**Determination of the biaxial strain in the (001) plane that gives AlBN2 (Cm) a prescribed in-plane stress**

Calculations with PBE in VASP are used to find the biaxial strain in the (001) plane at which the in-plane stress of AlBN2 (Cm) comes to −2.949 GPa, allowing a deviation of 0.500 GPa. The available settings are restricted to -1, -0.5, +0.5 and +1 %, and no intermediate values can be computed.

The first run, at +1 %, gives 4.945 GPa.

The next run uses −0.5 % and gives −2.670 GPa. This setting was chosen because the value so far was too high, and more stretching needs more tensile stress.

This result agrees with the target of −2.949 GPa within the tolerance, and the search ends after two runs.